## Matching a wanted minimum direct gap within crystals of space group C2 that contain carbon

This section looks for a minimum direct gap of 1.6 eV, within 0.2 eV, among 10 crystals of space group C2 that contain carbon. We compute the minimum direct gap of each candidate separately, with r2SCAN in VASP. These calculations start from structures relaxed beforehand with PBE.

The known mean atomic mass of the candidates is as follows.

| candidate | mean atomic mass (u) |
|---|---|
| Si2SnCO8 | 26 |
| Mg2Te3C2O3 | 50 |
| GeTe4C | 99 |
| NaYC2O6 | 23 |
| Mg2Se3C2O3 | 36 |
| Si2CO6 | 18 |
| SiGe7Sn2C10 | 45 |
| Sn2CO6 | 38 |
| Mg2C2S3O3 | 22 |
| GeCO4 | 25 |

For crystals of space group C2 that contain carbon, a higher mean atomic mass mostly goes with a smaller minimum direct gap. The search uses this trend to pick candidates.

Mg2C2S3O3 is calculated first. It gives 2.9 eV.

The result is too high. We turn to a higher mean atomic mass and choose Sn2CO6 (38 u). It yields 2.5 eV.

This is too high. So a crystal with a higher mean atomic mass is next: Mg2Te3C2O3, with a mean atomic mass of 50 u. It gives 1.5 eV.

This is the crystal that was looked for. The search took three runs.